At which share of Si replaced by Ge does the lattice parameter a of ZrHfCo4Si4 (Cmmm) hit 5.313 Å, within 0.006 Å? We find out by running PBE calculations in VASP. The choice is restricted to the settings we can actually run, which are 0, 25, 50, 75 and 100 %.

Starting point: 100 %, which gives 5.402 Å. Too high at the very first setting, which was already at the edge of the range. So the search can only continue on one side, and 50 % is the next stop. It returns 5.349 Å.

A linear estimate from the last two points puts the target near 16 %, so we run the closest setting, 25 %, and get 5.312 Å. Good enough: it is inside the tolerance band around 5.313 Å, so no further runs are needed.

To keep things easy to follow, all runs so far are collected below in the order they were done.

```
share replaced (%)  a (Å)
100                 5.402
50                  5.349
25                  5.312
```